## Crystals of space group Pmm2 that contain oxygen: search by band gap

Among 11 crystals of space group Pmm2 that contain oxygen, one with a band gap of 1.0 eV (tolerance 0.1 eV) is wanted. Candidates are calculated singly with PBE in VASP 6.6.1. For each candidate, the formation energy is already known from previous calculations:

```
candidate    formation energy (eV/atom)
SrZrTiPbO6                       −2.815
Ca2ZrTiO6                        −3.162
ZrHf2VO8                         −3.099
Ba2Ti2SO5                        −2.708
Si3GeSn4O16                      −1.892
Ba2VGaO6                         −2.449
SiGe3Sn4O16                      −1.684
YTlSeO                           −1.669
Hf3TiO8                          −3.348
SrHf2SnO6                        −2.958
KLuZr2O6                         −3.123
```

For crystals of space group Pmm2 that contain oxygen, earlier results link a higher formation energy to a smaller band gap in most cases. This trend guides which candidate is tried next.

Starting with Si3GeSn4O16, we obtain a band gap of 1.7 eV. That is too high, so a crystal with a higher formation energy comes next: YTlSeO, with a formation energy of −1.669 eV/atom. It gives 0.5 eV. The last two results, on a straight line, reach the target at a formation energy of about −1.762 eV/atom. We take SiGe3Sn4O16 (−1.684 eV/atom), the nearest remaining, and get 1.0 eV. With this result, the sought crystal is found and the search is complete.